For SiTeO4 (Cmmm), the aim is a density of 5.726 g/cm³ within 0.020 g/cm³, reached by varying the pressure. The runs use PBE in VASP 6.6.1. Calculations are available only at the settings 0, 5, 10, 15 and 20 GPa.

The first run, at 0 GPa, gives 5.409 g/cm³. Physical reasoning fixes the next step. The present value is too low, and pressure raises the density, so the search continues with 5 GPa, giving 5.547 g/cm³.

Following a straight line through the two latest results leads to about 11.5 GPa. The nearest setting, 10 GPa, produces 5.675 g/cm³. The last step did not go far enough, so 15 GPa follows, with a result of 5.795 g/cm³. The search concludes without success. The target of 5.726 g/cm³ lies between the values for the adjacent settings 10 GPa and 15 GPa, and both miss it by more than the tolerance. The closer value, 5.675 g/cm³, belongs to 10 GPa. A linear estimate puts the required setting at about 12.1 GPa.

The runs are summarized below in the sequence in which they were made.

```
pressure (GPa)  density (g/cm³)
0                         5.409
5                         5.547
10                        5.675
15                        5.795
```